Search among crystals that contain fluorine for a crystal with the wanted band gap

Among 9 crystals that contain fluorine, we look for one whose band gap equals 6.55 eV, within 0.20 eV, calculating one candidate after another with PBEsol+SOC in the unnamed plane-wave code. The following table gives the mean atomic mass of the candidates, known before the search.

```
candidate         structure  mean atomic mass (u)
CdF2               fluorite                 50.14
BaLiF3     cubic perovskite                 40.25
SrF2               fluorite                 41.87
BaFI                 P4/nmm                 94.41
TlCdF3     cubic perovskite                 74.76
BaBrF                P4/nmm                 78.74
TlF                    Pbcm                111.69
CsCaF3     cubic perovskite                 46.00
HgF2               fluorite                 79.53
```

The choice follows a trend in earlier results for crystals that contain fluorine: where the mean atomic mass is higher, the band gap is mostly smaller. For the first candidate, TlF, the calculation yields a band gap of 2.70 eV. Since the value is too low, the next choice is TlCdF3, with a lower mean atomic mass of 74.76 u. The calculation returns 3.49 eV. Too low, so we turn to BaLiF3, whose mean atomic mass of 40.25 u is lower. It gives 6.57 eV. This meets the target of 6.55 eV, and the search stops after three runs.